**Hunting for a particular mean nearest-neighbour distance among crystals that contain yttrium**

Which of 12 crystals that contain yttrium has a mean nearest-neighbour distance of 2.3026 Å, to within 0.0300 Å? To find out, the mean nearest-neighbour distance is calculated for one candidate at a time with PET-MAD-S 1.6 in UPET.

The table below gives the mean atomic mass, already known, for each of the candidates.

```
candidate,structure,mean atomic mass (u)
YSc2Al2N5,I4mm,30
YAl4GaN6,Cm,29
La3YO6,P3m1,60
Y4P2S3,P-43m,57
YScAl2N4,P2/m,30
YSc2AlN4,I-4m2,33
Y3BiSe2O4,Amm2,70
Y4Mg2GeSb3,Amm2,84
LaYO3,cubic perovskite,55
Lu2Y2N3F3,Pm,63
Y3Sc4GaN8,Pmmm,39
RbYCdAs2,Cmc2_1,87
```

Among crystals that contain yttrium, a higher mean atomic mass has usually gone hand in hand with a larger mean nearest-neighbour distance. That pattern steers the search.

Beginning with RbYCdAs2, we obtain a mean nearest-neighbour distance of 2.9090 Å.

The last result is too high. Going to a lower mean atomic mass means LaYO3, with 55 u, and its result is 2.3159 Å.

That settles it: this is the crystal that meets the target of 2.3026 Å.